# Finding the share of In replaced by Al at which GaIn3P4 (P-43m) reaches a target mean nearest-neighbour distance

The question for GaIn3P4 (P-43m) is this: at which share of In replaced by Al does its mean nearest-neighbour distance come to 2.442 Å, within 0.005 Å? Calculations with PBE+D3 in SIESTA will tell us. Here the choice is limited: a run can be performed at 0, 33.3, 66.7 and 100 %, and at no other setting.

We begin at 66.7 %, where the calculation yields 2.411 Å. That lies below the target. With only one run we do not yet know which way to move, so we add a run at 33.3 %, which yields 2.441 Å. That falls within the tolerance, so no further runs are needed, and the search is complete after two runs.